# Longitudinal speed of sound across crystals that contain silicon: search for a target value

This search looks for a crystal with a longitudinal speed of sound of 6.7 km/s, within 0.1 km/s, among 10 crystals that contain silicon. Each candidate in turn gets a SevenNet-0 calculation in SevenNet 0.13.0. From earlier calculations, the mean nearest-neighbour distance of every candidate is already known:

| candidate | structure | mean nearest-neighbour distance (Å) |
|---|---|---|
| HfSiC2 | Cm | 1.951 |
| Sc2TiSiO7 | Cm | 1.791 |
| CoPtSiGe | Pmn2_1 | 2.365 |
| CoNi2RuSi8 | R3m | 2.331 |
| ZrHfCo4Si4 | Cmmm | 2.369 |
| MgZnSi4O10 | Amm2 | 1.747 |
| ZrWSi2 | Pmc2_1 | 2.581 |
| Zr2VRu3Si3 | Amm2 | 2.533 |
| In6IrSi2O8 | Fm-3m | 2.001 |
| Hf2SiGeO8 | P-1 | 1.874 |

Earlier results for crystals that contain silicon show that those with a larger mean nearest-neighbour distance mostly have a lower longitudinal speed of sound. This guides the choice of the next candidate. For the first candidate, CoPtSiGe, the calculation yields a longitudinal speed of sound of 4.3 km/s. This is too low, so the next candidate has a smaller mean nearest-neighbour distance: Sc2TiSiO7, at 1.791 Å. It gives 7.9 km/s. From a straight line through the two latest points, the target lies at a mean nearest-neighbour distance of about 1.982 Å. Among the rest, In6IrSi2O8 with 2.001 Å is closest. It returns 4.2 km/s. The last two results suggest, by a linear estimate, a mean nearest-neighbour distance of about 1.859 Å, so the next candidate is Hf2SiGeO8 (1.874 Å). Its result is 6.8 km/s. That identifies the crystal in question, which ends the search after four runs.